## Determination of the thickness of a film with (010) faces at which Al2AsN (Cm) reaches a specified electron affinity

The aim is to determine the thickness of a film with (010) faces for which Al2AsN (Cm) attains an electron affinity of 3.30 eV, within a tolerance of 0.03 eV. The calculations are carried out in VASP with PBEsol. Calculations are available only at the following settings: 3.6, 5.4, 7.1 and 8.9 Å.

Starting at 8.9 Å, the value obtained is 3.94 eV.

At the extreme setting used first, the value was too high. This leaves only the settings on one side to be tried. The run at 5.4 Å gives 3.69 eV.

The direction of the last step was correct, but its size was too small. Continuing in the same direction, the run at 3.6 Å gives 3.31 eV.

The deviation from the target is within the tolerance, and the search stops here.